Which of 11 crystals of three elements has a band gap of 1.622 eV, within 0.200 eV? The band gap is calculated with HSE06 in VASP 6.6.1, one candidate at a time. All structures entered the calculations already relaxed, the relaxation having been done with PBE. As a guide, the following table gives the mean atomic mass of each crystal, already known.

```
candidate	mean atomic mass (u)
Na3SI (R3m)	45.59
Rb2HfF6 (P-3m1)	51.49
Ga4Sb3As (P3m1)	89.89
MgZn2O3 (P3m1)	33.84
LaYO3 (P-3m1)	55.16
Ag3SbS3 (R3c)	77.36
EuGeN2 (P3m1)	63.15
TaSbO5 (Cmcm)	54.67
Hf2SiN4 (I-42d)	63.01
Cs2TeCl6 (Fm-3m)	67.35
TiSi3O8 (C2/m)	21.68
```

The choice of candidates is guided by a trend seen in earlier results for crystals of three elements, in which a higher mean atomic mass is mostly accompanied by a smaller band gap.

The first candidate is TaSbO5, whose band gap comes out as 2.691 eV.

Too high, then. Moving to a higher mean atomic mass leads to Hf2SiN4 (63.01 u), for which the calculation returns 2.662 eV.

The last result lies above the target, which points to a crystal with a higher mean atomic mass. Cs2TeCl6, at 67.35 u, produces 3.583 eV.

Despite its mean atomic mass, Cs2TeCl6 leaves the value further from the target than before. The guide is imperfect, and the search goes on from here. With the value above the target, Ag3SbS3 is chosen for its higher mean atomic mass of 77.36 u. Its result is 1.743 eV.

This is the crystal the search was meant to find, and it took four runs to reach it.